# A change in volume per atom to order: choosing from point defects in crystals that contain bromine

Using rVV10 in the unnamed plane-wave code, I searched 11 point defects in crystals that contain bromine for a change in volume per atom of -1.8 %, within 0.1 %, one calculation at a time.

Earlier calculations already give the distance to the site's neighbours of each candidate, and I have collected them in the table below.

```
candidate  crystal structure                      defect  mean distance to neighbours (Å)
ThBaBr6                 Pmma   Y-doped, cell of 32 atoms                           3.1027
YBr                    P-3m1                    5.56% La                           3.0813
Ru2Br3Cl3               Amm2                     16.7% S                           2.2253
Pb3I5Br                 P3m1  Se-doped, cell of 36 atoms                           2.9645
ScVBr6                 P-31m  Mg-doped, cell of 48 atoms                           2.6744
Mo2SBr2                 Cmcm  Te-doped, cell of 30 atoms                           2.7978
Ge3I5Br                 P3m1                    16.7% In                           3.1584
TiPBr                   P3m1  Si-doped, cell of 27 atoms                           2.5528
CrCuBr4                 P2/m   S-doped, cell of 24 atoms                           2.2674
MgGe2Br6               P-3m1  Sb-doped, cell of 36 atoms                           2.9577
GeSnI2Br2               P2/m  Bi-doped, cell of 24 atoms                           3.1928
```

To pick the next candidate, I leaned on a pattern seen in earlier results for point defects in crystals that contain bromine: where the distance to the site's neighbours is larger, the change in volume per atom is mostly larger as well.

I began with Te-doped Mo2SBr2 and got 0.5 %. The result is above the target, so I picked Ru2Br3Cl3 with 16.7% S, whose distance to the site's neighbours is smaller at 2.2253 Å. It gives -1.8 %. That value is what I was looking for, so the search ends with this crystal.